To find which of 11 crystals of space group Pmm2 that contain antimony has a transverse speed of sound of 2.47 km/s within 0.05 km/s, candidates are calculated singly with PBEsol in the unnamed code.

The following values of mean nearest-neighbour distance come from earlier calculations on the candidates.

```
candidate     mean nearest-neighbour distance (Å)
GaIn3Sb4                                   2.7387
Al6Sb5P                                    2.5668
In6Sb3AsP2                                 2.6749
Ga6Sb3AsP2                                 2.4932
Al4SbAsP2                                  2.4328
Al3SbAsP                                   2.4392
Al6Sb3AsP2                                 2.5052
Al2In2SbAsP2                               2.4855
AlGa3Sb3P                                  2.5540
AlGaSbAs                                   2.5239
Al5InSb6                                   2.6750
```

The choice among crystals of space group Pmm2 that contain antimony is guided by earlier results. Within crystals of space group Pmm2 that contain antimony, a larger mean nearest-neighbour distance mostly comes with a lower transverse speed of sound.

A first calculation for Al2In2SbAsP2 yields 2.69 km/s. With the value too high, the next candidate is AlGaSbAs, with a larger mean nearest-neighbour distance (2.5239 Å). It yields 2.70 km/s. The result for AlGaSbAs moved away from the target, against the rule of thumb. So the mean nearest-neighbour distance is not all that counts, and the search goes on. With the value too high, the next candidate is Al6Sb5P, with a larger mean nearest-neighbour distance (2.5668 Å). It yields 2.77 km/s. Against expectation, Al6Sb5P gives a value further from the target. The mean nearest-neighbour distance is not the whole story, and further candidates follow. Since the value is above the target, Al5InSb6 is chosen for its larger mean nearest-neighbour distance of 2.6750 Å. Its result is 2.47 km/s. The crystal matches the target of 2.47 km/s. The search ends after four runs.